Finding a crystal with the wanted density among crystals of space group P4/nmm that contain phosphorus

Among 11 crystals of space group P4/nmm that contain phosphorus, we look for one with a density of 3.7 g/cm³, to within 0.2 g/cm³. Each candidate is calculated in turn, with PET-OMAD-S in UPET 0.3.1. Here are the candidates with their known mean atomic mass:

```
candidate	mean atomic mass (u)
NbPO5	29.12
NaZnP	39.78
HfPdSiP	85.99
SrSnP	79.10
HfAuSiP	108.63
HfRhSiP	85.11
In2AsP	83.88
YCuAsP	64.59
LaZnPO	62.82
MoP	63.46
LiBeP	15.64
```

For crystals of space group P4/nmm that contain phosphorus, earlier results suggest a simple rule: a higher mean atomic mass mostly means a higher density. We follow it here. Starting with LiBeP, we get 2.0 g/cm³. The value is too low. Going to a higher mean atomic mass, the next candidate is NaZnP at 39.78 u, giving 3.6 g/cm³. That is within the tolerance, so the search is over.